Calculations with PBE, carried out in VASP, were used to determine the pressure at which the mean nearest-neighbour distance of WMoN2 (P-3m1) equals 2.1752 Å within 0.0010 Å. Calculations are available only at the following settings: 0, 4, 8 and 16 GPa.

A first calculation at 4 GPa gives 2.1784 Å.

As pressure usually brings the atoms closer together, and the value obtained so far was too high, the search continued with 8 GPa. The result was 2.1715 Å. The search ends without a match. Settings 4 GPa and 8 GPa are neighbours, and their results bracket 2.1752 Å, yet both fall outside the tolerance. Linear interpolation places the target at roughly 5.9 GPa. The nearest result is that of 4 GPa, namely 2.1784 Å.